Among 11 crystals of space group R-3m that contain nitrogen, we look for one whose minimum direct gap lies within 0.10 eV of 4.91 eV. The calculations use GPAW 26.7.0 at the PBE0@PBE level, one candidate at a time. The crystal structures were relaxed beforehand with PBE. The candidates, with their known values of mean atomic mass, are as follows.

| candidate | mean atomic mass (u) |
|---|---|
| ZnSiN2 | 30.4 |
| Sr2NF | 52.1 |
| HfSi5N8 | 30.8 |
| Si5GeN8 | 23.2 |
| MgSiN2 | 20.1 |
| GaN | 41.9 |
| Li7Ag2N3 | 25.5 |
| ZnSnN2 | 53.0 |
| Si5PbN8 | 32.8 |
| MgGeN2 | 31.2 |
| ZrSi5N8 | 24.6 |

The search draws on a trend seen in earlier results for crystals of space group R-3m that contain nitrogen, where a higher mean atomic mass mostly comes with a smaller minimum direct gap.

The first candidate is MgGeN2, with a calculated minimum direct gap of 4.58 eV.

Too low. The next choice is ZnSiN2, whose mean atomic mass of 30.4 u is lower, and it yields 4.85 eV.

With this result inside the tolerance, the crystal sought has been found.